# Target density for ScNi2 (cubic Laves): search over biaxial strain in the (001) plane

For ScNi2 (cubic Laves), the biaxial strain in the (001) plane giving a density of 6.757 g/cm³ within 0.007 g/cm³ is located by calculations with PET-OMAD-S in UPET. Runs can be performed at -1, -0.5, 0, +0.5 and +1 %, and at no other setting.

A first calculation at −1 % gives 6.891 g/cm³. It is known that stretching a crystal usually lowers its density. As the value was too high, the search moved to 0 %, and the result was 6.823 g/cm³. A linear estimate based on the last two runs points to about +0.97 %, and the nearest available setting, +1 %, yields 6.757 g/cm³. This lies within the tolerance of the target value, and the search ends here.